What we set out to find was the share of Cd replaced by Mg that brought the shear modulus of CdO (rock salt) to 126 GPa within 4 GPa, using PET-OMAD-S calculations in UPET 0.3.1. Only the settings 0, 50, 75 and 100 % are admissible for the calculations.

At 50 %, the starting point, the calculation gave 70 GPa. The value so far was too low. One point could not tell us the direction, so a second run at 75 % was needed, and it gave 89 GPa. The direction was right but the step was too short. The next run, further on at 100 %, gave 127 GPa. That fell inside the tolerance, and we were done after three runs. Interpolated between the runs, the exact value of 126 GPa sat at about 99.3 %.